Among 9 crystals that contain selenium, we look for one whose static permittivity is 10.1, to within 0.1. Each candidate is calculated separately with r2SCAN, using the unnamed plane-wave code. Before starting, it helps to recall the band gap of the candidates, known from earlier calculations:

| candidate | band gap (eV) |
|---|---|
| MgZnSe2 (R3m) | 2.2 |
| La2Se3 (P-3m1) | 2.2 |
| ZnSe (wurtzite) | 1.9 |
| AlAgSe2 (P6_3/mmc) | 1.3 |
| Zn6Se5S (P31m) | 2.0 |
| Zn2SeS (Cm) | 2.3 |
| Zn6SeS5 (P31m) | 2.6 |
| SiSe2 (P3_221) | 2.0 |
| ZnBeTeSe (Pmm2) | 1.9 |

The choice is guided by what earlier results show for crystals that contain selenium. Within this group, a larger band gap mostly comes with a lower static permittivity.

1. Our starting candidate is ZnSe. Its static permittivity turns out to be 9.3.
2. That lies below the target, so we look for a smaller band gap. The choice is AlAgSe2, whose band gap is 1.3 eV, and the result is 10.0.

With this, the target of 10.1 is met, and the search among the crystals ends.